**Worked exercise: finding the pressure that gives NaCNO (R3m) a chosen change in volume per atom**

Our target is a change in volume per atom of -12.8 % for NaCNO (R3m), with a tolerance of 0.6 %. The quantity to vary is the pressure. Calculations are done with PET-MAD-S 1.6 in UPET 0.3.1. Runs are possible only at the settings 2.5, 5, 7.5 and 10 GPa.

A first calculation at 2.5 GPa yields -7.8 %.

The first setting lies at the end of the range. Its value is too high. So the search continues on the one side that is left, with 7.5 GPa. This gives -17.3 %.

From the last two points, a straight line predicts the target at roughly 5.1 GPa. We choose 5 GPa, which is closest. The result is -13.2 %.

The result agrees with the target -12.8 % within the tolerance. We stop after three runs.